The task is to find the share of Al replaced by Sc at which the mean nearest-neighbour distance of AlN (wurtzite) reaches 2.044 Å, within 0.010 Å. Calculations with PBEsol in Quantum ESPRESSO 7.5 answer it. The search is limited to 0, 25, 50, 75 and 100 %. Runs cannot be made at any other setting.

A first calculation at 25 % gives 1.912 Å. The value is below the target. One run does not show which way to go. So a second run is made at 75 %, giving 2.043 Å. That is close enough to 2.044 Å. No further runs are needed.